Matching a target volume per atom among crystals that contain oxygen

Which of 12 crystals that contain oxygen had a volume per atom of 14.1 Å³, to within 0.2 Å³, was determined by calculating one candidate at a time with PBE in VASP 6.6.1.

The mean atomic mass was already known for every candidate, as listed below.

| candidate | mean atomic mass (u) |
|---|---|
| TiMn2SnO6 (R3) | 37.2 |
| Mg2HfSiO6 (R3) | 35.1 |
| BaSr2MgGe2O8 (P-3m1) | 43.6 |
| LaAl2BiO6 (P4/nbm) | 49.8 |
| HfTi3O8 (P2) | 37.5 |
| LuTiSO6 (P312) | 39.0 |
| Ga2Cd3SnO8 (Cm) | 51.7 |
| KAgH2O2 (Pm) | 30.2 |
| BaCaMn2O6 (P-6m2) | 38.3 |
| NbAlO4 (P-4m2) | 30.6 |
| GdAl2GaO6 (R3) | 37.7 |
| Ba3Zr2TaO9 (P4/mmm) | 61.3 |

The choice of candidates followed earlier results for crystals that contain oxygen, in which a higher mean atomic mass mostly came with a larger volume per atom. Calculation began with NbAlO4, whose volume per atom came out at 10.1 Å³. The result fell short of the target, and Ga2Cd3SnO8, whose mean atomic mass was 51.7 u, was chosen for its higher mean atomic mass. It gave 13.4 Å³. The value lay below the target. Ba3Zr2TaO9, with a higher mean atomic mass of 61.3 u, was calculated next and gave 14.8 Å³. The search ended without a match. From the results so far and the rule that guided the search, the wanted crystal was expected to have a mean atomic mass between 51.7 u and 61.3 u, but none of the untried candidates fell in that range. The closest result was that of Ga2Cd3SnO8, at 13.4 Å³.